### Target mean nearest-neighbour distance for ZrTi2NiSi4 (Pm): search over shear strain between [100] and [010]

Calculations with PBE in GPAW 26.7.0 are used to determine the shear strain between [100] and [010] at which the mean nearest-neighbour distance of ZrTi2NiSi4 (Pm) equals 2.450 Å, within 0.001 Å. Calculations are available only at the following settings: 0, +1.5, +3 and +4.5 %.

Starting at 0 %, the calculation returns 2.470 Å. The first run used the extreme setting at one end of the available range, and its value was already too high. Only settings on one side of it could therefore bring the value down, and the next run used +3 %, which gave 2.456 Å. A linear estimate based on the last two runs points to about +4.3 %, and the nearest available setting, +4.5 %, yields 2.450 Å. This is within the tolerance, and the search was stopped after three runs.